## Screening crystals of space group I4/mmm by mean nearest-neighbour distance

We looked for a crystal among 15 crystals of space group I4/mmm whose mean nearest-neighbour distance is 2.68 Å, within 0.03 Å, calculating one candidate at a time using r2SCAN in VASP 6.6.1. For each candidate the mean atomic mass is already known. It is listed here.

| candidate | mean atomic mass (u) |
|---|---|
| Ge3Te2S | 84.2 |
| Ba2SnO4 | 65.3 |
| Zr2Pd | 96.3 |
| Ca2CdH6 | 22.1 |
| Li3Pd | 31.8 |
| Sn5Te2S3 | 94.5 |
| Mg3Cu2Cl2O4 | 30.4 |
| Al3Mo2 | 54.6 |
| LaRu2Si2 | 79.4 |
| BaSrNbAlO6 | 44.1 |
| Ge5Te4Se | 95.3 |
| Ti3Nb2N5 | 39.9 |
| SrSi2 | 47.9 |
| MoGe2 | 80.4 |
| In2TeS2 | 84.3 |

Within crystals of space group I4/mmm, the mean atomic mass and the mean nearest-neighbour distance have mostly risen together in earlier results: a higher mean atomic mass, a larger mean nearest-neighbour distance. That helps decide where to look. Starting with Mg3Cu2Cl2O4, the calculated mean nearest-neighbour distance is 2.14 Å. That is too low, so a crystal with a higher mean atomic mass comes next: LaRu2Si2, with a mean atomic mass of 79.4 u. It gives 2.56 Å. Drawing a straight line through the two most recent results gives a mean atomic mass of roughly 93.4 u. Among those left, Sn5Te2S3 (94.5 u) is nearest, and its result is 2.89 Å. A straight line through the last two results puts the target at a mean atomic mass of about 84.9 u. Of the crystals left, In2TeS2 comes nearest (84.3 u), and it gives 2.84 Å. That is too high, so a crystal with a lower mean atomic mass comes next: MoGe2, with a mean atomic mass of 80.4 u. It gives 2.67 Å. So this is the crystal we were after, and no further candidates need checking.